### How a crystal with a target Young's modulus is picked out from crystals of space group P4_2/mnm

The task is to find which of 9 crystals of space group P4_2/mnm has a Young's modulus of 56 GPa, within 10 GPa. For this, the Young's modulus of one candidate after another is calculated with PET-OMAD-S, using UPET. Earlier calculations have provided the mean nearest-neighbour distance of all candidates. They are collected in the following table.

| candidate | mean nearest-neighbour distance (Å) |
|---|---|
| AlN | 1.868 |
| CdO | 2.157 |
| InP | 2.526 |
| GaP | 2.337 |
| MgO | 1.958 |
| SiO2 | 1.766 |
| BeO | 1.618 |
| AlAs | 2.444 |
| In3Os | 2.664 |

From earlier results it is known that, for crystals of space group P4_2/mnm, the Young's modulus is mostly lower when the mean nearest-neighbour distance is larger. This rule, which is limited to crystals of space group P4_2/mnm, is followed here. The search is started with GaP. Its Young's modulus comes out as 90 GPa. The value is too high. The next candidate is therefore AlAs, whose mean nearest-neighbour distance of 2.444 Å is larger, and 46 GPa is found for it. The target, 56 GPa, is met within the tolerance, so the search ends with this crystal after two runs.